### Which biaxial strain in the (001) plane yields the wanted minimum direct gap in Cs2SnPbI6 (P4/m)

Which biaxial strain in the (001) plane gives Cs2SnPbI6 (P4/m) a minimum direct gap of 0.59 eV? A deviation of up to 0.02 eV is accepted. The minimum direct gap is calculated with PBEsol in GPAW. Runs are possible only at -3.6, -2.4, -1.2 and 0 %.

The first run, at −3.6 %, gives 0.41 eV. The value from the first run is too low. That run used an extreme setting, so every remaining setting lies on one side. We try −2.4 % next and get 0.53 eV. The direction was right, the step too small. Next is −1.2 %, which gives 0.63 eV. Between −2.4 % and −1.2 % there is no further setting to try. Their results enclose 0.59 eV but lie outside the tolerance. −1.2 % comes closest, with 0.63 eV. Interpolating gives roughly −1.7 %.